This memo tracks a search: for NbMo3 (Cmmm), what strain along [010] under uniaxial stress brings the transverse strain to 0.30 % within 0.06 %? Each run uses r2SCAN in GPAW. Keep in mind that the calculations can only be done at -2, -1, +1 and +2 %.

Starting point: -2 %, which gives 0.66 %. So far the result is too high. We know that a crystal that is stretched in one direction usually shrinks across it, so that points to +1 % as the next setting. It gives -0.31 %. A straight line through the last two runs reaches the target at about -0.9 %. The nearest available setting is -1 %, which gives 0.32 %. That result is within the tolerance, which wraps up the search after three runs.